Screening crystals of the NiAs type for a set elastic constant C11

Which of 10 crystals of the NiAs type has an elastic constant C11 of 156.04 GPa, within 2.00 GPa? We calculate the elastic constant C11 of one candidate at a time with r2SCAN in the unnamed code.

Earlier calculations already give the mean nearest-neighbour distance of each candidate, listed below.

```
candidate  mean nearest-neighbour distance (Å)
SrO                                       2.57
PdSb                                      2.76
NiS                                       2.36
IrPb                                      2.78
PtPb                                      2.80
PtSb                                      2.77
WN                                        2.19
NiSb                                      2.58
AuPb                                      2.91
NiSe                                      2.49
```

Earlier results for crystals of the NiAs type show that those with a larger mean nearest-neighbour distance mostly have a lower elastic constant C11. This trend guides the choice of candidates.

For NiS, the first candidate, the calculation returns 188.98 GPa. To bring the value down, we try NiSe, with a mean nearest-neighbour distance of 2.49 Å, which is larger. It returns 170.80 GPa. A straight line through the last two results puts the target at a mean nearest-neighbour distance of about 2.60 Å. Of the remaining candidates, NiSb comes nearest with 2.58 Å, and it gives 198.28 GPa. NiSb goes the wrong way, which shows that the mean nearest-neighbour distance alone does not decide the outcome. We carry on. Since the value lies above the target, we choose PdSb for its larger mean nearest-neighbour distance, 2.76 Å. Its result is 155.81 GPa. With that, the search finds its crystal and ends.